## Looking through crystals that contain calcium for the band gap we are after

Among 11 crystals that contain calcium, which one has a band gap close to 2.993 eV? We accept anything within 0.200 eV. Each run is a vdW-DF2 calculation in SIESTA. One thing is known in advance: the mean atomic mass. This table gives it for each candidate.

| candidate | structure | mean atomic mass (u) |
|---|---|---|
| CaLiY6 | P-6m2 | 72.6 |
| CaZrO3 | Cm | 35.9 |
| RbKCa2F6 | Fm-3m | 31.9 |
| CaClF | P4/nmm | 31.5 |
| CaTe | zinc blende | 83.8 |
| Ca6Bi3Br2Cl | P31m | 88.6 |
| Ca6Sb3Br2Cl | P31m | 66.8 |
| Ca6P3Br2Cl | P31m | 44.1 |
| Ca2NCl | R-3m | 32.4 |
| Ca2ZnCdO4 | P-42m | 40.2 |
| Ca3ZnO4 | P-43m | 31.2 |

Here is a rule of thumb for crystals that contain calcium. When the mean atomic mass is higher, the band gap is mostly smaller. Earlier results support this, and we use it to choose. First up is CaClF, which gives 5.737 eV. Too high. We move to Ca6Sb3Br2Cl, whose mean atomic mass is higher at 66.8 u. That gives 1.406 eV. Too low. We move to Ca2ZnCdO4, whose mean atomic mass is lower at 40.2 u. That gives 1.472 eV. The value is below the target. Next comes a crystal with a lower mean atomic mass: RbKCa2F6, at 31.9 u. Its result is 6.042 eV. Draw a straight line through the last two results. It puts the target at a mean atomic mass of about 37.4 u. Of the crystals left, CaZrO3 comes nearest, at 35.9 u. It gives 2.977 eV. This is close enough to 2.993 eV. So this crystal is the one we wanted.